The target is a band gap of 1.334 eV for AlAs (zinc blende), to within 0.007 eV. Runs with PBE+D3 in VASP at different values of the pressure are used to locate it. We were able to run the calculations at 0, 2, 4 and 6 GPa, and at no other settings.

The initial setting is 0 GPa, and it gives 1.469 eV.

The starting setting was at one end of the range, and the value it produced is too high. This leaves only settings on one side to try. We therefore continue with 4 GPa, which yields 1.379 eV.

Based on a linear estimate through the last two runs, the target should lie at about 6.0 GPa. At 6 GPa, the nearest available setting, the result is 1.337 eV.

The search is therefore complete after three runs.